## Target in-plane stress for TiNb2N3 (Immm): search over biaxial strain in the (100) plane

Calculations with r2SCAN in the unnamed code are used to determine the biaxial strain in the (100) plane at which the in-plane stress of TiNb2N3 (Immm) equals -9.422 GPa, within 2.000 GPa. Runs can be performed at -3, -1.5, +1.5 and +3 %, and at no other setting.

Run 1 is made at +3 % and gives 15.406 GPa.

It is known that more stretching needs more tensile stress. As the value was too high, the search moved to -1.5 %, and the result was -9.151 GPa. This meets the target within the tolerance. In total, two runs were needed.